TiPtSi (Pnma): setting the density by changing the biaxial strain in the (100) plane

This search looks for the biaxial strain in the (100) plane at which the density of TiPtSi (Pnma) comes to 10.034 g/cm³, within 0.030 g/cm³. Each run uses r2SCAN in VASP 6.6.1. Only the values -2.4, -1.2, 0, +1.2 and +2.4 % can be sampled in the calculations.

A first run at -2.4 % yields 10.417 g/cm³. The value so far is too high. We know that stretching a crystal usually lowers its density. The next run therefore used 0 %. It gave 10.155 g/cm³. A linear estimate from the last two runs puts the target near +1.1 %. The closest setting is +1.2 %. It gives 10.022 g/cm³. This is within the tolerance of the target. The search ends here.